Finding the biaxial strain in its plane that gives WSe2 (single layer) the wanted minimum direct gap

For WSe2 (single layer), the minimum direct gap should come to 1.89 eV, within 0.01 eV, and the task is to find the biaxial strain in its plane that does this. Calculations are made with GFN1-xTB in tblite. The calculations can be set up at -0.5, 0, +0.5 and +1 %, and at no other settings.

The run at 0 % comes out at 2.04 eV. This is above the target. To see how the value responds, I run at -0.5 % as well and get 2.12 eV.

Linearly, the last two runs point to about +0.94 %. The run at +1 %, as close as the settings allow, gives 1.89 eV. The target of 1.89 eV is now met within the tolerance, so the search ends after three runs.